**Finding the pressure that gives TiSn3Se6S2 (P3m1) the wanted lattice parameter c**

We look for the pressure at which TiSn3Se6S2 (P3m1) has a lattice parameter c of 22.483 Å, within 0.070 Å, and run LDA calculations in SIESTA to find it. We pick the answer from 0, 1.5, 3 and 4.5 GPa, because those are the only settings we can run.

The first run, at 0 GPa, gives 23.179 Å. So far the result is too high. We know that pressure usually shortens the lattice parameters, so the next run uses 3 GPa and gives 22.276 Å.

The target lies between the results at 0 GPa and 3 GPa, so we try 1.5 GPa, which lies between them. It gives 22.650 Å. No setting reaches 22.483 Å within the tolerance. The target lies between the results for 1.5 GPa and 3 GPa, but neither comes close enough. The closest is 1.5 GPa, with 22.650 Å. A straight line between the two results reaches 22.483 Å at about 2.2 GPa.

The table below lists every run described above, in the order we made them.

```
pressure (GPa),c (Å)
0,23.179
3,22.276
1.5,22.650
```